**Crystals that contain sulfur with a given density**

Target: a density of 3.70 g/cm³ (within 0.20 g/cm³) among 15 crystals that contain sulfur. Candidates are calculated one at a time with vdW-DF-C09 using SIESTA.

Known values of mean atomic mass for all candidates:

| candidate | structure | mean atomic mass (u) |
|---|---|---|
| Sr2CuS2O | Immm | 53 |
| WS3 | ReO3 type | 70 |
| ZnSnS2 | P4/mmm | 62 |
| W2Se3S | P3m1 | 106 |
| Hg5Se2S3 | Cm | 126 |
| LuVS4 | I4_1/amd | 59 |
| Sr2MgWS6 | I4/m | 58 |
| Hg4SnS5 | R-3m | 108 |
| TiSO | Cmmm | 32 |
| Sn3Se2S | P-3m1 | 91 |
| Al2Cu2SeS3 | C2 | 45 |
| MgTiS3 | P4mm | 34 |
| TaS4 | P4/mcc | 62 |
| Nb2SeS3 | P3m1 | 60 |
| GeSnS2 | P1 | 64 |

Earlier results for crystals that contain sulfur show that those with a higher mean atomic mass mostly have a higher density. This trend guides the choice of candidates, and it applies only to crystals that contain sulfur. The first candidate is Sr2MgWS6, with a density of 4.44 g/cm³. Too high: the search moves to a lower mean atomic mass, choosing Al2Cu2SeS3 (45 u). The result is 3.85 g/cm³. With this result the crystal meets the target of 3.70 g/cm³, after two runs in all.